For Hg2SeS (Cm), the density is to be brought to 7.718 g/cm³, within 0.008 g/cm³, by varying the biaxial strain in the (010) plane. Calculations with PET-OMAD-S in UPET 0.3.1 supply the values. The accessible settings are limited to 0, +0.8, +1.6 and +2.4 %.

At 0 %, the starting point, the result is 7.873 g/cm³. It is established that stretching a crystal usually lowers its density. With the value so far too high, the search continues at +0.8 %. The result is 7.817 g/cm³. The last two runs, joined by a straight line, meet the target near +2.21 %. Of the available settings, +2.4 % is closest. It gives 7.713 g/cm³. The search ends here, after three runs. The result is within the tolerance.